Goal: find the share of Ti replaced by Ta that gives TiB2 (P6/mmm) a longitudinal speed of sound of 9.3 km/s, to within 0.2 km/s. Each run is a PBEsol calculation in Quantum ESPRESSO. Calculations exist for 0, 33.3, 66.7 and 100 % and for no other settings.

At 66.7 %, the first run gives 8.0 km/s. Below target. With only one run the direction is unclear, so we test 0 %, which gives 11.7 km/s. A straight line through the last two points gives about 43 %. The nearest available setting is 33.3 %. It yields 9.3 km/s. That is close enough to 9.3 km/s. The search stops after three runs.